Matching a target substitution energy within a set of tin-doped crystals that contain oxygen

We sought, among 14 tin-doped crystals that contain oxygen, one with a substitution energy of 5.01 eV, within 0.30 eV. The substitution energy was calculated for one candidate at a time, using SevenNet-0 in SevenNet 0.13.0. Values of the change in volume per atom from earlier calculations are available for all candidates and are collected in the table below.

```
candidate,crystal structure,defect,change in volume (%)
Al3InO6,R3,"Sn-doped, cell of 40 atoms",0.238
ScZnAlO4,R3m,"Sn-doped, cell of 28 atoms",4.286
TiAlO3,R-3,"Sn-doped, cell of 40 atoms",2.494
ScAlGa2O6,R3,"Sn-doped, cell of 40 atoms",2.967
GaCuO2,P6_3/mmc,"Sn-doped, cell of 32 atoms",3.094
AlGaCu2O4,P-3m1,"Sn-doped, cell of 32 atoms",2.838
Ti2GaCuO6,R3,"Sn-doped, cell of 40 atoms",2.308
In2O3,Ia-3,"Sn-doped, cell of 40 atoms",0.250
RuO2,P4_2/mnm,"Sn-doped, cell of 24 atoms",2.295
BPO4,I-4,"Sn-doped, cell of 30 atoms",7.385
Al2SiO5,Pnma,"Sn-doped, cell of 32 atoms",2.363
LaSc2RuO6,R3,"Sn-doped, cell of 40 atoms",1.218
YGaO3,Pnma,"Sn-doped, cell of 40 atoms",2.245
AlBO3,R-3c,"Sn-doped, cell of 40 atoms",3.877
```

Guided by earlier results for tin-doped crystals that contain oxygen, candidates were chosen on the basis that a larger change in volume per atom mostly goes with a higher substitution energy among them. For Sn-doped TiAlO3, the first candidate, the calculated substitution energy is 4.59 eV. Being too low, the value calls for a larger change in volume per atom. For Sn-doped ScAlGa2O6, with 2.967 %, the result is 4.58 eV. Moving away from the target, the result of Sn-doped ScAlGa2O6 shows that the change in volume per atom is not the only relevant factor. We continued with further candidates. Being too low, the value calls for a larger change in volume per atom. For Sn-doped GaCuO2, with 3.094 %, the result is 1.54 eV. For Sn-doped GaCuO2, the value departs from the target despite the rule of thumb, showing that the change in volume per atom is not all that matters. We proceeded with the search. Next, Sn-doped ScZnAlO4 was chosen for its larger change in volume per atom of 4.286 %, since the previous value was too low. It yields 5.18 eV. The search among crystals stopped here, with the sought crystal identified after four runs.